The task is to find the share of Se replaced by S that brings the band gap of GaSe (single layer) to 1.75 eV, within 0.02 eV. Each run uses PBE in VASP. Runs are possible at 0, 16.7, 66.7, 83.3 and 100 % only.

The initial setting is 83.3 %, and the result is 2.20 eV.

Too high so far. Since one run cannot show the direction, the search tries 100 % next, which gives 2.26 eV.

The step went the wrong way, so the run at 16.7 %, on the other side, follows and gives 1.80 eV.

A straight line through the two latest results meets the target near 8 %. The closest available setting is 0 %, which gives 1.75 eV.

This meets the target of 1.75 eV within the tolerance, so no further run follows.